**Which of the crystals that contain sodium has the wanted Debye temperature**

Among 13 crystals that contain sodium, I looked for one with a Debye temperature of 182 K, give or take 7 K. Each candidate was calculated separately with PBEsol in VASP. Here is the mean nearest-neighbour distance for each candidate, taken from earlier calculations:

\begin{tabular}{lrr}
\hline
candidate & structure & mean nearest-neighbour distance (Å) \\
\hline
Na3LiBr4 & Pm-3m & 2.9122 \\
NaLaTa2O6 & Fm-3m & 2.1613 \\
NaHF2 & R-3m & 1.4347 \\
Cs3NaCl4 & Pm-3m & 3.3618 \\
NaSnP & P6\_3mc & 2.7111 \\
BaNaAs & P-6m2 & 3.0498 \\
NaLuS2 & R-3m & 2.7202 \\
KNa7Se4 & P-43m & 2.9521 \\
Rb2NaTi2AgO6 & C2 & 2.0807 \\
NaPt2S3 & R-3m & 2.4440 \\
KNaAlGaTe4 & I222 & 2.8447 \\
K3NaTe2O6 & P-3 & 2.1473 \\
Na2Tl & P6/mmm & 3.1704 \\
\hline
\end{tabular}

The earlier results for crystals that contain sodium point to a trend: a larger mean nearest-neighbour distance mostly goes along with a lower Debye temperature. That's what guides the choice here. Starting with NaPt2S3, the calculated Debye temperature is 192 K. That's too high, so next is a crystal with a larger mean nearest-neighbour distance: NaSnP, at 2.7111 Å. It gives 263 K. NaSnP went in the opposite direction to what the mean nearest-neighbour distance suggested, so the mean nearest-neighbour distance is only a rough guide. Since the result is above the target, I picked a crystal with a larger mean nearest-neighbour distance, Na2Tl with 3.1704 Å, and got 131 K. A straight line through the last two results puts the target at a mean nearest-neighbour distance of about 2.9929 Å. Of the candidates left, KNa7Se4 is closest (2.9521 Å), and it gives 240 K. A straight-line fit to the last two points suggests a mean nearest-neighbour distance of about 3.0683 Å. That makes BaNaAs (3.0498 Å) the best remaining pick, and it comes out at 179 K. It's within the tolerance, so this is the one. Total: five runs.